Which of 8 films that contain palladium reaches a maximum atomic spin moment of 2.890 μB, within 0.090 μB, is settled by calculation. With PBEsol in Quantum ESPRESSO, the candidates are treated one at a time. For each candidate, the density of states near the Fermi level is already known from previous calculations, and the table below gathers them.

```
candidate        crystal structure                    film  DOS within 0.2 eV of the Fermi level (states/eV per atom)
Ni2Pd(11-20)                 P-3m1                   6.5 Å                                                       1.77
FePd(10-10)              NiAs type                   4.6 Å                                                       0.83
CrPdSb2(10-10)               P-3m1                   7.1 Å                                                       0.55
Co3CuPd2(11-20)                  –  8 Å, Cu at the surface                                                       1.08
Mn2Ni3Pd3(111)                   –  8 Å, Pd at the surface                                                       1.09
Ni3PdPt(100)                     –  7 Å, Pt at the surface                                                       1.74
NiAu3Pd2(11-20)                  –  8 Å, Ni at the surface                                                       0.90
Co3AgPd(001)                     –  8 Å, Ag at the surface                                                       1.08
```

For films that contain palladium, previous results indicate that the density of states near the Fermi level and the maximum atomic spin moment tend to move in opposite directions, those with a higher density of states near the Fermi level mostly having a smaller maximum atomic spin moment. We use this to pick candidates. The first candidate is Ni2Pd(11-20), whose maximum atomic spin moment comes out as 0.863 μB. The result lies below the target. We therefore turn to a crystal with a lower density of states near the Fermi level, namely NiAu3Pd2(11-20) (0.90 states/eV per atom), and obtain 0.894 μB. Too low. Following the rule of thumb, we choose CrPdSb2(10-10), whose density of states near the Fermi level of 0.55 states/eV per atom is lower, and find 3.023 μB. Too high. Following the rule of thumb, we choose FePd(10-10), whose density of states near the Fermi level of 0.83 states/eV per atom is higher, and find 2.880 μB. Its result lies within the tolerance of the target, so this is the crystal sought, found after four runs.